Which of 11 crystals of space group R3m that contain sulfur had a band gap of 1.361 eV, to within 0.060 eV, was determined by calculating one candidate at a time with PBE+D3 in CP2K. Structural relaxation had been carried out earlier with a different method, PBE. The table below gave the known mean atomic mass of each candidate.

```
candidate    mean atomic mass (u)
Mg2Zn5Te6S                     84
CuPb4Se4S4                    103
Mg5SeS4                        33
Mg3Zn4Se5S2                    57
Cd5Te2Se2S                    101
Zn5SeS4                        53
Zn5Cd2Te6S                     96
Cd5SeS4                        77
Zn5Hg2Te6S                    109
Cd5Te4S                       110
Sn4SeS7                        65
```

Earlier results for crystals of space group R3m that contain sulfur had shown that those with a higher mean atomic mass mostly had a smaller band gap. This guided the choice of candidates. The search started with Cd5SeS4, for which the result was 0.658 eV. A result that low called for a lower mean atomic mass. The next candidate, Zn5SeS4, with a mean atomic mass of 53 u, gave 1.457 eV. Following a straight line through the two latest results, the target lay at a mean atomic mass of about 56 u. Mg3Zn4Se5S2, at 57 u, was the nearest of those left and gave 1.393 eV. With this result, the crystal that had been sought was found after three runs.